### Searching crystals of three elements for a target minimum direct gap

To determine which of 10 crystals of three elements has a minimum direct gap of 0.786 eV (tolerance 0.080 eV), successive PBE calculations were performed in FLEUR MaX-R8.1, one candidate at a time. Structural relaxation had been performed separately, using PBEsol, before the properties were calculated. Below, the candidates are listed together with their previously known mean atomic mass.

```json
[
  {"candidate": "GaInO3", "structure": "R3c", "mean atomic mass (u)": 46.51},
  {"candidate": "NbGaO4", "structure": "P-4m2", "mean atomic mass (u)": 37.77},
  {"candidate": "LiCuO2", "structure": "C2/m", "mean atomic mass (u)": 25.62},
  {"candidate": "HfSn3O8", "structure": "P-42m", "mean atomic mass (u)": 55.22},
  {"candidate": "ZnAl2S4", "structure": "spinel", "mean atomic mass (u)": 35.37},
  {"candidate": "ScAlO3", "structure": "R-3c", "mean atomic mass (u)": 23.99},
  {"candidate": "KMgAs", "structure": "P4/nmm", "mean atomic mass (u)": 46.11},
  {"candidate": "YAlSe3", "structure": "R-3c", "mean atomic mass (u)": 70.56},
  {"candidate": "SnSiO4", "structure": "I-4m2", "mean atomic mass (u)": 35.13},
  {"candidate": "NaSbTe2", "structure": "P3m1", "mean atomic mass (u)": 99.99}
]
```

For crystals of three elements, previous calculations indicate that those with a higher mean atomic mass mostly have a smaller minimum direct gap, and the next candidate was chosen on this basis.

For the first candidate, KMgAs, the calculation gave 1.343 eV. To lower the value, a candidate with a higher mean atomic mass was selected. HfSn3O8, with 55.22 u, gave 1.826 eV. HfSn3O8 did not follow the expected trend and moved the result away from the target. Since the mean atomic mass evidently does not account for everything, further candidates were calculated. Since the value was too high, YAlSe3 was calculated next, its mean atomic mass of 70.56 u being higher. The result was 0.731 eV. This crystal thus satisfies the target of 0.786 eV and concludes the search.